For Ti3NbO8 (C222), which biaxial strain in the (001) plane gives an in-plane stress of −0.8 GPa within 0.2 GPa? Calculations with MACE-MPA-0 in MACE decide. Only the settings -1, -0.5, +0.5 and +1 % are available for calculation.

The first run is at +0.5 % and gives 0.9 GPa. It is known that more stretching needs more tensile stress. With the value too high, the search moves to −0.5 %, which gives −0.9 GPa. This is within the tolerance, and the search ends. Interpolation between the runs places exactly −0.8 GPa at about −0.444 %.